Question: at which pressure does the lattice parameter a of ZnCu2SnO4 (P4mm) reach 3.792 Å, within 0.002 Å? Calculations with r2SCAN+D3(BJ) in the unnamed plane-wave code answer it. Runs are possible only at 0, 1.5, 3 and 4.5 GPa.

At 0 GPa, the first result is 3.828 Å. With the value too high, the search turns to 3 GPa, because pressure usually shortens the lattice parameters. The run gives 3.802 Å. The linear estimate from the last two runs is about 4.2 GPa. We run at 4.5 GPa, the closest available setting, and get 3.793 Å. That is within the tolerance. The search ends after three runs.

This table collects the runs described above and keeps their original order.

| pressure (GPa) | a (Å) |
|---|---|
| 0 | 3.828 |
| 3 | 3.802 |
| 4.5 | 3.793 |